Pressure as a handle on the minimum direct gap of Bi2TeO2 (R3m)

I looked for the pressure that brings the minimum direct gap of Bi2TeO2 (R3m) to 0.44 eV, within 0.01 eV, using LDA in GPAW 26.7.0. Before these calculations, the structures had been relaxed with rev-vdW-DF2, which is another method. For reference, the setup only allows runs at 0, 2, 4, 6 and 8 GPa.

The first setting tried is 0 GPa, which gives 0.41 eV. That first value was too low, and because it came from the setting at the edge of the range, there's just one direction left to try. 2 GPa came next and gave 0.42 eV. The linear estimate from the last two runs is about 6.0 GPa. I used the nearest available setting, 6 GPa, and got 0.47 eV. Drawing a straight line through the last two results puts the target at roughly 3.6 GPa. The closest available setting, 4 GPa, gives 0.44 eV. That sits within the tolerance of the target, so no further runs are needed. Total: four runs.